For ScS (rock salt), the share of Sc replaced by Pb is varied until the mean nearest-neighbour distance reaches 2.6884 Å, within 0.0200 Å. Each value comes from PBEsol in VASP 6.6.1. Runs are restricted to 0, 25, 50, 75 and 100 %, and no other settings can be requested.

We start at 0 % and obtain 2.5764 Å.

25 % is tried next and gives 2.6855 Å. It was the only direction left, because the first run used an extreme setting and its value was too low. This matches the target of 2.6884 Å within tolerance. The search stops after two runs.